# Screening films that contain cobalt for a target maximum atomic spin moment

In this exercise, we search 11 films that contain cobalt for one with a maximum atomic spin moment of 1.325 μB, to within 0.060 μB. Each candidate is calculated separately with LDA in GPAW 26.7.0.

For each candidate, the density of states near the Fermi level is known from earlier calculations, as shown in the table.

| candidate | crystal structure | film | DOS within 0.2 eV of the Fermi level (states/eV per atom) |
|---|---|---|---|
| CoPd(10-10) | P-3m1 | 4.5 Å | 1.2 |
| CoRh(100) | Pmmn | 9.1 Å | 1.7 |
| Co3Cu2(001) | Immm | 18.2 Å | 1.2 |
| CoRu3(10-10) | – | 9 Å, Co at the surface | 1.3 |
| Co2Pd(11-20) | CdI2 type | 5.1 Å | 1.1 |
| Co4Cu(001) | Immm | 6.1 Å | 1.0 |
| FeCoRuSi(110) | F-43m | 4.0 Å | 0.9 |
| In2CoNi(110) | P4/mmm | 4.3 Å | 1.3 |
| CoIrRu(11-20) | P3m1 | 5.3 Å | 1.4 |
| CoNi2CuPt2(001) | – | 12 Å, Co at the surface | 1.4 |
| MnCo2Si(110) | Heusler | 5.8 Å | 0.8 |

For films that contain cobalt, a higher density of states near the Fermi level mostly goes with a smaller maximum atomic spin moment, according to earlier results. This helps us decide which candidate to try.

We start with CoPd(10-10). Its maximum atomic spin moment is 1.870 μB.

Too high. Next is CoIrRu(11-20), whose density of states near the Fermi level is higher, at 1.4 states/eV per atom. Its result is 1.307 μB.

That is close enough to the target of 1.325 μB, so the search ends with this crystal after two runs.